Question: at which pressure does the volume per atom of TiTaO4 (Cmmm) reach 10.999 Å³, within 0.020 Å³? Calculations with PBEsol in GPAW 26.7.0 answer it. Runs are possible only at 0, 2.5, 5, 7.5 and 10 GPa.

The first try uses 0 GPa and yields 11.128 Å³. Because pressure lowers the volume per atom, a value that is too high calls for a step toward 2.5 GPa. That run yields 11.008 Å³. The result is close enough to the target of 10.999 Å³. The search stops here.